The question here is which of 10 films that contain zirconium has a minimum direct gap of 4.3 eV, within 0.1 eV. The minimum direct gap is calculated for one candidate at a time with LDA in VASP. The table below lists the mean nearest-neighbour distance of each candidate, taken from earlier calculations.

```
candidate          crystal structure                    film  mean nearest-neighbour distance (Å)
ZrHfNi2Sn2(11-20)                R3m                   4.2 Å                                2.438
Zr2HfS6(11-20)                 P-3m1                   7.0 Å                                2.447
ZrHfO4(010)                     Pmmn                   5.3 Å                                2.070
Zr2TeSO2(100)                   P2_1                   5.8 Å                                2.193
CaZrO3(11-20)                   P3m1                   5.3 Å                                2.042
ZrSiO4(110)                 I4_1/amd                   7.0 Å                                1.716
ZrSnS4(110)                     Imma                   7.6 Å                                2.433
ZrTiO4(100)                    I-4m2                   3.9 Å                                1.887
Zr2Hf3O10(100)                     –  9 Å, Zr at the surface                                2.044
ZrO2(010)                     P2_1/c                   7.8 Å                                2.009
```

For films that contain zirconium, earlier results indicate that a larger mean nearest-neighbour distance usually comes with a smaller minimum direct gap. The search uses this as a guide.

A first calculation for ZrHfO4(010) yields 2.4 eV. With the value too low, ZrSiO4(110) follows, having a smaller mean nearest-neighbour distance of 1.716 Å. It gives 4.3 eV. Here the tolerance is met, and this crystal is the one that was looked for.